Selection of a candidate from crystals that contain scandium on the basis of band gap

The aim of this search is to identify, among 10 crystals that contain scandium, one whose band gap equals 3.9 eV to within 0.2 eV. Each candidate was calculated individually with SIESTA at the vdW-DF2 level.

Each candidate's mean nearest-neighbour distance is already known from earlier calculations, and the values are tabulated as follows.

```
candidate	mean nearest-neighbour distance (Å)
ScN (rock salt)	2.30
ScAlN2 (P4/mmm)	2.21
ScF3 (ReO3 type)	2.05
ScTaSi2O8 (I-4m2)	1.73
ScGaO3 (P6_3/mmc)	2.03
LiScF4 (R-3m)	2.14
ScB3O6 (C2)	1.46
ScAlN2 (P3m1)	1.99
Sc3Al2N5 (I4/mmm)	2.16
Sc2AlN3 (Immm)	2.18
```

For crystals that contain scandium, earlier calculations indicate that the band gap is mostly smaller where the mean nearest-neighbour distance is larger. This relation informed the order in which candidates were examined.

The calculation for Sc2AlN3, the first candidate, gives 0.7 eV.

As the result falls short of the target, we turned to ScTaSi2O8, whose mean nearest-neighbour distance is smaller (1.73 Å). The calculated value is 3.3 eV.

This is too low, so a crystal with a smaller mean nearest-neighbour distance was chosen next: ScB3O6, with a mean nearest-neighbour distance of 1.46 Å. It gives 3.9 eV.

This crystal meets the requirement, and no further candidates were examined.